### Finding among crystals of three elements a crystal with a target band gap

The target was a band gap of 1.7 eV, with a tolerance of 0.1 eV, and the candidates were 8 crystals of three elements. Each run used GLLB-SC in GPAW and covered a single candidate. The structures used here had first been relaxed with a different method, rev-vdW-DF2. The table below listed the candidates with their mean atomic mass, which was known before the search began.

| candidate | mean atomic mass (u) |
|---|---|
| Al2PCl (P-6m2) | 30.10 |
| In2PCl (P-6m2) | 74.02 |
| Ga2PCl (P-6m2) | 51.47 |
| Ge2TeS (Pmn2_1) | 76.23 |
| WMoO6 (Pm) | 46.97 |
| W3MoS8 (Pmm2) | 75.33 |
| GaIn3Se4 (P3m1) | 91.26 |
| GeSiO3 (R-3) | 29.74 |

The choice was guided by earlier results for crystals of three elements: among them, a higher mean atomic mass mostly came with a smaller band gap.

The search started with GeSiO3. Its band gap was 4.7 eV. The last value exceeded the target, so Ge2TeS, with its higher mean atomic mass of 76.23 u, was calculated next, giving 0.7 eV. Since the value was below the target, the search moved to a lower mean atomic mass with Ga2PCl, at 51.47 u, which gave 2.0 eV. Since the last result was too high, a candidate with a higher mean atomic mass was taken. For In2PCl (74.02 u), 1.8 eV was obtained. This crystal fell within the tolerance, so the search was complete after four runs.